The task is to find out at which pressure the lattice parameter a of HfNiSi (half-Heusler) equals 5.7464 Å, within 0.0050 Å, using calculations with PBE in CP2K 2026.2. One practical point before we go on: calculations can be done only at 0, 2, 4 and 8 GPa.

The calculation at 0 GPa comes first and gives 5.7812 Å. So far the value is too high. Here some physics helps: pressure usually shortens the lattice parameters. Following that, we try 2 GPa and get 5.7567 Å. The last step went the right way but not far enough, so we go further, to 8 GPa. This gives 5.6908 Å. The target is somewhere between the results at 2 GPa and 8 GPa. A run at 4 GPa, between them, gives 5.7335 Å. The settings 2 GPa and 4 GPa are neighbours, and the target of 5.7464 Å lies between their results, but neither result is within the tolerance. The closest is 2 GPa, with 5.7567 Å. A straight line between the two results reaches the target at about 2.9 GPa.